# A search over the biaxial strain in the (001) plane for a target maximum zone-centre phonon frequency without LO shift of AlGaIn2P4 (Cm)

I ask at which biaxial strain in the (001) plane the maximum zone-centre phonon frequency without LO shift of AlGaIn2P4 (Cm) reaches 432.59 cm⁻¹, within 1.00 cm⁻¹, and answer this with PBEsol calculations in the unnamed plane-wave code. For this question I was limited to -3, -2, -1 and 0 %.

A first calculation at 0 % results in 425.29 cm⁻¹. I began at an extreme of the setting range and obtained a value below the target. That left settings on one side only, and I continued with -2 %, which yielded 441.56 cm⁻¹. From a linear estimate based on the last two runs, I expect the target near -0.9 %. I run the closest available setting, -1 %, and obtain 433.11 cm⁻¹. The result agrees with 432.59 cm⁻¹ within the tolerance, which concluded the search. In total I made three runs.